The mean nearest-neighbour distance of GaIn7Sb7As (R3m) depends on the strain along [0001] under uniaxial stress. We look for the strain along [0001] under uniaxial stress at which it equals 2.802 Å, within 0.001 Å. All runs use PET-OMat-S in UPET 0.3.1. The allowed settings are -2.4, -1.2, 0, +1.2 and +2.4 %, and no others.

A first calculation at +1.2 % yields 2.808 Å. The value so far is too high. We know that stretching a crystal usually moves its atoms apart. This tells us which side to search. The next setting is 0 %, and it gives 2.802 Å. This lies within the tolerance, so we are done.